We want to know at which biaxial strain in the (001) plane the volume per atom of BAs (zinc blende) comes to 13.50 Å³, allowing 0.02 Å³ either way. SCAN calculations in GPAW 26.7.0 will tell us. Keep in mind that runs exist for -0.5, 0, +0.5 and +1 % only.

The first run, at +1 %, gives 13.82 Å³. So far the value is too high. Since stretching a crystal usually gives it more volume, the next run uses +0.5 %, which gives 13.71 Å³. Fitting a straight line through the last two runs gives about −0.45 % for the target. The next run is therefore at −0.5 %, the nearest available setting, and gives 13.51 Å³. We are within the tolerance now, so the search stops here after three runs.